### Tuning the density of Ga2AsP (P3m1) by biaxial strain in the (10-10) plane

To pin down the biaxial strain in the (10-10) plane at which Ga2AsP (P3m1) had a density of 5.024 g/cm³, within 0.010 g/cm³, a series of r2SCAN+D3(BJ) runs was made in VASP. Only a fixed set of settings was available for the simulations: -3, -2, -1 and 0 %.

Starting at 0 %, the calculation returned 4.810 g/cm³.
The value so far was too low. Since stretching a crystal usually lowers its density, the next run used -2 %, which gave 4.955 g/cm³.
A straight line through the last two runs reached the target at about -3.0 %. The nearest available setting was -3 %, which gave 5.028 g/cm³.
With that, the target of 5.024 g/cm³ was met, and the search stopped.